The search covers 13 crystals of space group I4/mmm and seeks a density of 5.32 g/cm³, within 0.30 g/cm³. The density of each candidate is calculated separately with MEAM in LAMMPS.

For all candidates, the mean atomic mass is already available, as listed below.

| candidate | mean atomic mass (u) |
|---|---|
| V8Pt | 67 |
| Ni2Pd | 75 |
| CoPt2 | 150 |
| CuPd3 | 96 |
| Pd8Mo | 105 |
| Ni | 59 |
| FeCo2Ni2 | 58 |
| Co4Pd | 68 |
| Fe3Co2 | 57 |
| TiAl3 | 32 |
| MnFe6Co | 56 |
| Ni2Cu | 60 |
| Al5Ni4 | 41 |

Within crystals of space group I4/mmm, earlier results link a higher mean atomic mass to a higher density in most cases. The candidates are chosen accordingly.

First, Co4Pd is calculated, giving a density of 9.59 g/cm³.

This result is too high, so the next candidate has a lower mean atomic mass: TiAl3, with 32 u. It gives 3.26 g/cm³.

A straight line through the last two results places the target at a mean atomic mass of about 44 u. Of the remaining candidates, Al5Ni4 comes closest with 41 u, and it gives 5.31 g/cm³.

This is the crystal that was looked for, and the search ends.